Which of 10 crystals that contain arsenic has a minimum optical phonon frequency of 159.74 cm⁻¹ (tolerance 4.00 cm⁻¹)? Candidates are evaluated sequentially with PET-OMat-S in UPET 0.3.1. From earlier calculations, the candidates have the following bulk moduli:

\begin{tabular}{lrr}
\hline
candidate & structure & bulk modulus (GPa) \\
\hline
Ce2AlCo2As & P4mm & 57.67 \\
PdAs2O6 & P-31m & 133.74 \\
Li2FeCoAs2 & P-4m2 & 64.05 \\
MgSiAs2 & P3m1 & 48.84 \\
Ga4SbAs2P & Amm2 & 56.81 \\
Mg5Co9As7 & P-6 & 125.25 \\
Ga2BSbAs2 & P3m1 & 67.95 \\
TiNbAsC & R3m & 176.35 \\
Al3Ga2As3P2 & Cm & 69.26 \\
Ga2BSb2As & Imm2 & 60.28 \\
\hline
\end{tabular}

Among crystals that contain arsenic, previous calculations indicate that those with a higher bulk modulus mostly have a higher minimum optical phonon frequency, which is used to select the next candidate. Initial candidate: Mg5Co9As7, with 72.83 cm⁻¹. The last value lies below the target. Moving to a higher bulk modulus, TiNbAsC (176.35 GPa) is calculated, and 161.85 cm⁻¹ is obtained. As this result lies within tolerance of the target value, this crystal is the one sought.